**Finding the pressure that gives CaSi (Cmcm) a chosen lattice parameter b**

The target is a lattice parameter b of 10.53 Å for CaSi (Cmcm), within 0.02 Å, and the variable to adjust is the pressure. Each run was a calculation with PBEsol in the unnamed code. Only a fixed set of settings was available for the calculations, namely 0, 2, 4, 6 and 8 GPa, so the answer has to be one of these.

Starting at 0 GPa gives a value of 10.66 Å.

It is known that pressure usually shortens the lattice parameters. As the result up to this point was too high, this pointed towards 2 GPa, which gave 10.54 Å. This is close enough to 10.53 Å to meet the tolerance, and so the search ended.